We have 12 crystals that contain tungsten. We want one with a density of states near the Fermi level of 0.56 states/eV per atom, give or take 0.03 states/eV per atom. Each candidate is calculated separately with HSE06 in the unnamed code. We start from what earlier calculations give us. That is the mean nearest-neighbour distance of every candidate, listed below.

| candidate | structure | mean nearest-neighbour distance (Å) |
|---|---|---|
| Ti3WC4 | I4/mmm | 2.144 |
| NbW | Cmmm | 2.777 |
| IrW | Cmmm | 2.640 |
| IrWO4 | Cmmm | 1.957 |
| WAs2 | C2/m | 2.520 |
| WGe2 | I4/mmm | 2.663 |
| Ta3W | Fm-3m | 2.826 |
| Al2W3Mo3 | R32 | 2.542 |
| Ti2TaW5 | I4/mmm | 2.750 |
| V2W3C5 | P-6m2 | 2.141 |
| Ru8W | I4/mmm | 2.645 |
| TiTaW2 | Heusler | 2.767 |

We can lean on earlier results for crystals that contain tungsten. In those, the density of states near the Fermi level is mostly higher where the mean nearest-neighbour distance is larger. So we pick candidates with that in mind.

Take Al2W3Mo3 first. It gives 0.36 states/eV per atom. That is too low. So we want a crystal whose mean nearest-neighbour distance is larger. We take Ti2TaW5, with a mean nearest-neighbour distance of 2.750 Å. It gives 0.92 states/eV per atom. Use the last two results for a linear estimate. It gives a mean nearest-neighbour distance near 2.616 Å. The best match left is IrW, at 2.640 Å, which gives 0.54 states/eV per atom. This is close enough to 0.56 states/eV per atom. So this crystal is the one we wanted.